**Tuning the density of AlIn2P3 (P3m1) through the biaxial strain in the (11-20) plane**

At which biaxial strain in the (11-20) plane does AlIn2P3 (P3m1) attain a density of 3.850 g/cm³ within 0.010 g/cm³? I address this question with PBE in CP2K 2026.2. I could only run calculations at -1, 0, +1 and +2 %, so the answer is restricted to these settings.

At 0 %, the first calculation yields 3.932 g/cm³.
At this point my result was too high. It is known that stretching a crystal usually lowers its density, so the next setting I chose was +1 %, and it yielded 3.879 g/cm³.
Drawing a straight line through the two most recent results, I place the target at about +1.5 %. The calculation at +2 %, the closest setting available, yields 3.825 g/cm³.
I end this search without a suitable setting. The target of 3.850 g/cm³ falls between the results of the neighbouring settings +1 % and +2 %, and both lie outside the tolerance. The better of them is +2 %, giving 3.825 g/cm³. A straight-line estimate between them puts the target near +1.5 %.